To identify which of 11 crystals of space group Pm has a mean nearest-neighbour distance of 2.441 Å within 0.030 Å, we compute the mean nearest-neighbour distance of individual candidates sequentially with PBEsol in the unnamed plane-wave code.

For every candidate, the mean atomic mass is available beforehand and is summarized in the table.

| candidate | mean atomic mass (u) |
|---|---|
| LaYCd4Co4As4 | 87 |
| La2BrCl5 | 67 |
| Hf2TiTaSi8 | 68 |
| AlInAsP | 62 |
| Al2Ga4SbN5 | 44 |
| HfTiSiGeO8 | 38 |
| Si5Ge3SnC3 | 43 |
| AlAgS2 | 50 |
| CdCo3O4 | 44 |
| Ti2PdIrSi4 | 63 |
| Si3CN4 | 19 |

Among crystals of space group Pm, previous calculations indicate that a higher mean atomic mass generally accompanies a larger mean nearest-neighbour distance, and the selection is made accordingly.

We begin with Si5Ge3SnC3, for which the mean nearest-neighbour distance comes out as 2.057 Å. With the result too low, AlInAsP is selected for its higher mean atomic mass (62 u). Its calculated value is 2.449 Å. This crystal is therefore the one sought, and the search ends after two runs.